A maximum zone-centre phonon frequency without LO shift of 264 cm⁻¹, within 20 cm⁻¹, is the target for a search among 12 crystals of space group Pmm2. Each candidate is calculated in turn with MACE-MPA-0 in MACE. Listed below is the mean nearest-neighbour distance of every candidate, as known from earlier calculations.

```
candidate   mean nearest-neighbour distance (Å)
SrHgPCl                                    2.72
AlGaSbAs                                   2.55
HfTa3Si4                                   2.61
Ba2SrZr3O9                                 2.26
Nb2VWC4                                    2.19
Ga4SbAs2P                                  2.46
CaZnAsI                                    2.68
SnPbTeS                                    2.94
Co3Rh                                      2.51
ZrTiGe2O6                                  1.97
ScIn5N6                                    2.16
CoCu5Sn2                                   2.60
```

Earlier results for crystals of space group Pmm2 show that those with a larger mean nearest-neighbour distance mostly have a lower maximum zone-centre phonon frequency without LO shift. For crystals of space group Pmm2, this is used to guide the choice.

For ZrTiGe2O6, the first candidate, a maximum zone-centre phonon frequency without LO shift of 815 cm⁻¹ is obtained. As the last value lies above the target, CaZnAsI, with a larger mean nearest-neighbour distance of 2.68 Å, follows. It yields 270 cm⁻¹. This crystal is therefore the one sought, and the search ends after two runs.